Finding the strain along [010] under uniaxial stress at which Ga4SbAs2P (Amm2) reaches a given mean nearest-neighbour distance

The task is to find the strain along [010] under uniaxial stress at which Ga4SbAs2P (Amm2) has a mean nearest-neighbour distance of 2.4755 Å, within 0.0010 Å. For this, calculations are made with GFN1-xTB in tblite. It should be kept in mind that runs are possible at -2, -1, 0, +1 and +2 % and at no other settings.

At +1 %, the first run gives 2.4892 Å. So far the result is too high. It is known that stretching a crystal usually moves its atoms apart. Accordingly, 0 % is tried next, and 2.4836 Å is obtained.

The next setting is found with a straight line through the last two runs, which meets the target at about −1.4 %. At −1 %, the nearest setting available, a value of 2.4784 Å is obtained. If a straight line is drawn through the last two results, the target is reached at about −1.6 %. The run is made at the nearest available setting, −2 %, and gives 2.4732 Å. For the target of 2.4755 Å, the two neighbouring settings −2 % and −1 % bracket the value, but each misses it by more than the tolerance. The closest result is therefore taken: 2.4732 Å, obtained with −2 %. A linear estimate places the target at about −1.6 %.